Among 11 crystals that contain gallium, one with a minimum direct gap of 1.291 eV ± 0.200 eV is to be found. HSE06 calculations in VASP 6.6.1 are made for one candidate at a time. The crystal structures had been relaxed with PBE before these calculations. Already available for all candidates is the mean atomic mass, as listed below.

\begin{tabular}{lrr}
\hline
candidate & structure & mean atomic mass (u) \\
\hline
GaCuPCl & R3m & 49.9 \\
TaGaC2 & P6\_3mc & 68.7 \\
YGaO3 & R-3c & 41.3 \\
ScAl2GaN4 & P4mm & 28.1 \\
Ga2AsP & C2 & 61.3 \\
AlGa2Sb3 & Imm2 & 88.6 \\
GaInSbAs & R3m & 95.3 \\
Al3Ga3SbP5 & P3m1 & 47.2 \\
Y3GaO6 & R3 & 43.2 \\
AlGaInP3 & P3m1 & 50.7 \\
AlGa2AsP2 & P3m1 & 50.5 \\
\hline
\end{tabular}

Previous calculations on crystals that contain gallium mostly show a smaller minimum direct gap for those with a higher mean atomic mass. The search was guided accordingly.

First, YGaO3 is tried, giving 5.412 eV. With the result above the target, GaInSbAs is calculated next, as its mean atomic mass of 95.3 u is higher. This yields 0.247 eV. The linear estimate from the last two results is a mean atomic mass of about 84.4 u. The remaining candidate nearest to that is AlGa2Sb3, at 88.6 u, and it gave 0.955 eV. The value lies below the target, and a candidate with a lower mean atomic mass is taken: TaGaC2 (68.7 u), which gives 1.830 eV. Search outcome: no match. According to the guiding rule and the values computed so far, the wanted crystal should have a mean atomic mass in the range 68.7 u to 88.6 u. No candidate left untested falls within this range. The closest value, 0.955 eV, was given by AlGa2Sb3.